At which strain along [001] under uniaxial stress would the uniaxial stress of BaCaCl2F2 (P4mm) come to 0.389 GPa, within 0.080 GPa? We answered this with LDA runs in Quantum ESPRESSO 7.5. Runs were possible only at -1.6, -0.8, +0.8 and +1.6 %.

Starting at +1.6 %, we obtained 0.814 GPa.

So far the value had been too high. As more stretching needs more tensile stress, the search continued at +0.8 %, where the result was 0.417 GPa. It was within the tolerance, so the search stopped there.